Which pressure yields the wanted density of states near the Fermi level in RuSn2 (I4/mcm)

At what pressure does the density of states near the Fermi level of RuSn2 (I4/mcm) reach 0.534 states/eV per atom, within 0.004 states/eV per atom? Calculations with r2SCAN in VASP answer this. Only 0, 5, 10, 15 and 20 GPa are open to calculation.

We start at 0 GPa and get 0.601 states/eV per atom. The result is too high, and the first run sat at the edge of the range. So only one direction is left. Running 5 GPa gives 0.574 states/eV per atom. The direction was right, the step too small. Next is 10 GPa, which gives 0.553 states/eV per atom. A straight line through the last two results points to 14.5 GPa. The nearest setting we can use is 15 GPa. It gives 0.535 states/eV per atom. This meets the target, 0.534 states/eV per atom, within the tolerance. The search took four runs.